You want to know which of 12 films with (10-10) faces that contain sulfur comes to an ionisation energy of 5.694 eV, give or take 0.080 eV. I work through them one at a time with PBEsol in GPAW 26.7.0.

The band gap of each candidate is known from earlier calculations and appears in the table below.

| candidate | crystal structure | film | band gap (eV) |
|---|---|---|---|
| Pb6SeS5(10-10) | P-3m1 | 7.3 Å | 0.887 |
| Zn3TeS2(10-10) | – | 10 Å, Te at the surface | 0.833 |
| Si5S2O8(10-10) | – | 7 Å, S at the surface | 1.386 |
| LiGaS2(10-10) | P-3m1 | 9.2 Å | 1.508 |
| CdHgS2(10-10) | P6_3mc | 7.2 Å | 0.817 |
| Al2S3(10-10) | R-3c | 3.5 Å | 2.891 |
| Sn3Te2S(10-10) | P-3m1 | 7.5 Å | 0.461 |
| NaS(10-10) | P-62m | 17.5 Å | 0.203 |
| BeS(10-10) | wurtzite | 11.8 Å | 3.278 |
| CdS(10-10) | wurtzite | 3.6 Å | 1.961 |
| Cd3Se2S(10-10) | P-3m1 | 6.8 Å | 0.431 |
| Sn2PbSe2S(10-10) | P-3m1 | 7.3 Å | 0.445 |

Among films with (10-10) faces that contain sulfur, a larger band gap mostly goes with a higher ionisation energy, according to earlier results. That guides which candidate I try.

1. I start with BeS(10-10), which gives 6.352 eV.
2. That is too high, so I take a crystal with a smaller band gap next: Al2S3(10-10), whose band gap is 2.891 eV. It gives 6.314 eV.
3. Since the result lies above the target, I pick CdS(10-10), whose band gap is smaller at 1.961 eV. It gives 5.731 eV.

This lies within the tolerance, so the search ends with this crystal after three runs.